# Searching among crystals with the half-Heusler structure that contain antimony for a chosen lattice parameter a

We want a crystal with a lattice parameter a of 6.1044 Å, to within 0.0200 Å, from a list of 12 crystals with the half-Heusler structure that contain antimony. The calculations, with MACE-MPA-0 in MACE, go one candidate at a time.

The following table shows the mean atomic mass of each candidate, a property available before the search begins.

```
candidate  mean atomic mass (u)
CdAgSb                    114.0
MnAuSb                    124.6
ZrCoSb                     90.6
ZnNiSb                     81.9
MnCoSb                     78.5
MnPtSb                    123.9
MnNiSb                     78.5
LuNiSb                    118.5
TiFeSb                     75.2
HoNiSb                    115.1
MgNiSb                     68.3
MnPdSb                     94.4
```

Previous results for crystals with the half-Heusler structure that contain antimony point to a pattern. Those with a higher mean atomic mass tend to have a larger lattice parameter a, and this pattern steers the search.

First in line is CdAgSb, with a result of 6.6767 Å. This is too high, so the next candidate should have a lower mean atomic mass: MgNiSb, with 68.3 u. It gives 6.1056 Å. That result lies within the tolerance, which makes this crystal the one being sought. The search ends after two runs.